# Finding a crystal with a chosen formation energy among crystals that contain molybdenum

Among 11 crystals that contain molybdenum, which one reaches a formation energy of 0.165 eV/atom, within 0.020 eV/atom? We calculate the formation energy with MACE-MPA-0 in MACE, candidate by candidate.

Previous calculations already give one property for each candidate. That property is the mean nearest-neighbour distance. The table shows it.

| candidate | mean nearest-neighbour distance (Å) |
|---|---|
| VMo3Si4Ge4 (Imm2) | 2.605 |
| Pt3Mo2 (P-3m1) | 2.766 |
| CoCuPtMo9 (P4mm) | 2.715 |
| TaMo2 (I4/mmm) | 2.750 |
| W2Mo2Si5Ge3 (Pm) | 2.611 |
| HfMo2 (cubic Laves) | 2.822 |
| WMoSi3Ge (P4mm) | 2.601 |
| Cd6Mo (Fm-3m) | 3.003 |
| VMoN2 (P-6m2) | 2.124 |
| Pd4Mo (I4/m) | 2.750 |
| W4Mo (R-3m) | 2.744 |

Earlier results for crystals that contain molybdenum show a trend. Those with a larger mean nearest-neighbour distance mostly have a higher formation energy. We use this to guide the choice. We start with VMo3Si4Ge4. The result is -0.305 eV/atom. The last result is too low. So the next candidate has a larger mean nearest-neighbour distance: HfMo2, at 2.822 Å. It gives -0.177 eV/atom. The result is too low. Cd6Mo has a larger mean nearest-neighbour distance, namely 3.003 Å. It comes out at 0.176 eV/atom. That crystal meets the target of 0.165 eV/atom. The search ends after three runs.